## Search over share of Si replaced by Ge for a wanted band gap of SiO2 (P6_3/mmc)

The question addressed is which share of Si replaced by Ge gives SiO2 (P6_3/mmc) a band gap of 4.65 eV to within 0.20 eV. The answer comes from a series of PBEsol calculations in GPAW. The available settings are 0, 25, 50, 75 and 100 %, and runs at any other setting are not possible.

The first run, at 50 %, gives 3.98 eV. Because the result is too low and one run cannot tell which way to go, 0 % is tried as a second setting, giving 5.43 eV.

From the last two points, a linear estimate places the target at roughly 27 %. The run at 25 %, the closest setting on offer, returns 4.52 eV. Since the result falls inside the tolerance, the search is complete after three runs.